### TaB2 (P6/mmm): reaching a target electron–phonon coupling constant by varying the pressure

Question: at which pressure does the electron–phonon coupling constant of TaB2 (P6/mmm) reach 1.05, within 0.01? Calculations with r2SCAN in the unnamed code answer it. Runs are available only at 0, 2, 4 and 8 GPa.

At 0 GPa, the first run gives 1.12.

Since the first value was too high and came from an end setting, the search can only move one way. It moves to 2 GPa, which gives 1.06. That is close enough to 1.05. Search done after two runs.